**Searching crystals of space group Pm-3m for a given maximum zone-centre phonon frequency without LO shift**

Which of 12 crystals of space group Pm-3m has a maximum zone-centre phonon frequency without LO shift of 282.5 cm⁻¹? A deviation of up to 20.0 cm⁻¹ is accepted. The maximum zone-centre phonon frequency without LO shift is computed with PBEsol in VASP, for one crystal after another. The table below gives the known volume per atom of each candidate. The values are taken from earlier calculations.

| candidate | volume per atom (Å³) |
|---|---|
| Mn3AlC | 10.6 |
| Ca3AsBr3 | 28.8 |
| Al3InN4 | 9.6 |
| HfIn3N4 | 12.6 |
| Sc3SnN | 17.1 |
| CeB6 | 9.8 |
| Fe4N | 10.1 |
| GaFe3C | 10.3 |
| HfCo3C | 10.8 |
| SrCa3F8 | 14.0 |
| HfCr3N4 | 9.5 |
| Sc4CN3 | 11.5 |

Earlier results cover crystals of space group Pm-3m. They show that a larger volume per atom mostly comes with a lower maximum zone-centre phonon frequency without LO shift. The workflow uses this to pick candidates.

1. Al3InN4 is calculated first. It gives 736.2 cm⁻¹.
2. This result is too high. The next candidate therefore has a larger volume per atom. It is Sc3SnN, with a volume per atom of 17.1 Å³. Its result is 495.3 cm⁻¹.
3. The result lies above the target. The search moves to a larger volume per atom. The next candidate is Ca3AsBr3, with 28.8 Å³. It yields 198.7 cm⁻¹.

The interval for the wanted volume per atom is now bounded by 17.1 Å³ and 28.8 Å³. This interval follows from the results so far and the search rule. No untried candidate lies inside it, so the search ends here. In total, three runs were made. The nearest value came from Ca3AsBr3, at 198.7 cm⁻¹.